# Data on YScInN3 (I4mm): biaxial strain in the (100) plane and the resulting band gap

At which biaxial strain in the (100) plane does the band gap of YScInN3 (I4mm) come to 0.461 eV, within 0.010 eV? Calculations with LDA in FLEUR MaX-R8.1 are used to answer this. Before these calculations, the crystal structures were relaxed with PBE. Calculations are available only at the following settings: -3, -2, -1 and 0 %.

A first calculation at -1 % gives 0.524 eV. Too high so far. To find out which way to move, a second run is made at -3 %, and it yields 0.388 eV. Drawing a straight line through the last two results gives about -1.9 % for the target. The run is made at -2 %, the nearest available setting, and yields 0.460 eV. The result agrees with the target of 0.461 eV within the tolerance, so the search stops here.